I looked for a crystal among 12 crystals that contain hafnium whose density of states near the Fermi level is 0.114 states/eV per atom to within 0.020 states/eV per atom, computing one at a time with vdW-DF-cx in VASP. Geometries come from an earlier relaxation with r2SCAN. The table gives the mean atomic mass, known beforehand for all candidates.

\begin{tabular}{lrr}
\hline
candidate & structure & mean atomic mass (u) \\
\hline
HfTiCrN3 & Imm2 & 53.4 \\
HfCoCu2Se4 & I-42m & 85.0 \\
Hf2TiC3 & I4/mmm & 73.5 \\
HfN & zinc blende & 96.2 \\
Hf4N3 & I4/mmm & 108.0 \\
HfAl & Cmcm & 102.7 \\
HfN & rock salt & 96.2 \\
HfB2 & P6/mmm & 66.7 \\
HfTa2C3 & I4/mmm & 96.1 \\
Sr2HfRuO6 & C2/m & 55.1 \\
Hf2CN & C2/m & 95.7 \\
ZrHfTa2Si2 & Fmm2 & 114.6 \\
\hline
\end{tabular}

Among crystals that contain hafnium, those with a higher mean atomic mass have mostly had a higher density of states near the Fermi level in earlier results. That guides which candidate to try.

Starting with HfN (rock salt): 0.304 states/eV per atom. Too high. A lower mean atomic mass should help, so HfB2 (66.7 u) comes next and yields 0.104 states/eV per atom. So this one matches 0.114 states/eV per atom, and the search ends here.